Control of the minimum direct gap of Zn2SiSnO6 (R3) by biaxial strain in the (0001) plane

We sought the biaxial strain in the (0001) plane at which the minimum direct gap of Zn2SiSnO6 (R3) reaches 4.30 eV, within 0.04 eV, using mBJ calculations in VASP. The crystal structures had been relaxed beforehand with a different method, r2SCAN. Only the settings -2.4, -1.2, 0, +1.2 and +2.4 % can be computed.

At -1.2 %, the first calculation gave 4.58 eV. Since one run alone gives no direction and the value was too high, a second run followed at +1.2 %. It yielded 4.23 eV. Since the results at -1.2 % and +1.2 % bracket the target, we next ran at 0 %, which lies between them, and obtained 4.41 eV. No available setting meets the tolerance. The results for 0 % and +1.2 %, two adjacent settings, lie on either side of 4.30 eV. The better of these is +1.2 %, giving 4.23 eV. Interpolating linearly between them, the target would be reached at about +0.7 %.